The aim is to find, among 13 crystals of three elements, one whose effective electron mass equals 0.361 mₑ within 0.030 mₑ. Candidates are calculated one at a time with optB88-vdW, using SIESTA 5.4.2. All structures used here were relaxed beforehand with PBE. The band gap of each candidate is known from earlier calculations and is listed below.

| candidate | band gap (eV) |
|---|---|
| Ga4InN5 (R3m) | 0.63 |
| AlIn4N5 (R-3m) | 0.43 |
| HfSiC2 (P3m1) | 0.91 |
| LiInS2 (R3m) | 0.61 |
| Ti3Bi4O12 (C2/m) | 1.74 |
| Al3InO6 (R3) | 3.53 |
| GeSeS (Cc) | 1.72 |
| LiAlS2 (R3m) | 1.62 |
| CuAgBr2 (P3m1) | 0.67 |
| Sc4In3N7 (C2/m) | 1.41 |
| Ta3Al3N8 (R-3m) | 1.34 |
| LuYO3 (P-3m1) | 4.08 |
| ZnCd4Te5 (Imm2) | 0.57 |

For crystals of three elements, earlier results indicate that the effective electron mass is mostly larger where the band gap is larger. This trend guides the search.

Ga4InN5 is calculated first and gives an effective electron mass of 0.102 mₑ. The value is too low. We therefore turn to GeSeS, whose band gap is larger at 1.72 eV, and obtain 0.369 mₑ. It is the crystal that was looked for, and the search ends here.